# Matching a wanted electronic permittivity within a set of crystals of four elements

The search covered 9 crystals of four elements, and the aim was an electronic permittivity of 4.30, within 0.20. The electronic permittivity was obtained for each candidate in turn with PBEsol in Quantum ESPRESSO.

The minimum direct gap of each candidate was known from earlier calculations and is listed in the following table.

```
candidate          minimum direct gap (eV)
CsKSnF6 (P3m1)                       5.484
Al4SeC2S (I-4)                       1.347
YAl2Ga3N6 (P-4m2)                    1.736
SrZnNF (P4/nmm)                      1.367
CsKHCl (P4mm)                        3.198
MgCd2C3N6 (C2/m)                     2.554
AlGa2InP4 (P-42m)                    1.367
CsCaI2Br (Pmmm)                      3.558
Ba2LaSbO6 (R-3)                      4.059
```

The selection was guided by earlier results for crystals of four elements, in which the electronic permittivity was mostly lower where the minimum direct gap was larger.

The first crystal calculated was SrZnNF. Its electronic permittivity came out at 5.54. As the value was above the target, MgCd2C3N6 was calculated next, having a larger minimum direct gap, 2.554 eV. It gave 4.29. The crystal examined last was accordingly the one being looked for.